Here the task is to pick, out of 10 crystals of space group Pm, one whose volume per atom is 27.37 Å³, within 0.80 Å³. Each candidate is run separately with PET-OMAD-S in UPET 0.3.1.

The mean atomic mass is already known for every candidate, as listed below.

| candidate | mean atomic mass (u) |
|---|---|
| GaIn3SbN3 | 72.2 |
| Ga3InSb2As2 | 89.7 |
| Ti3PtGe4 | 78.7 |
| Pt8Si5Ge3 | 119.9 |
| ZrSi7C8 | 24.0 |
| MgZnCd2Te4 | 103.1 |
| Cd3HgTe3S | 119.1 |
| ZrSiC2 | 35.8 |
| Cu3PS4 | 43.7 |
| ZrSi2Ge2SnN8 | 37.4 |

Earlier results for crystals of space group Pm show that those with a higher mean atomic mass mostly have a larger volume per atom, which helps guide the choice.

The first candidate is Cu3PS4, and its volume per atom comes out as 17.05 Å³. Since the result is below the target, I picked Ga3InSb2As2, with a higher mean atomic mass of 89.7 u, and got 26.90 Å³. Close enough: this is the crystal that was wanted.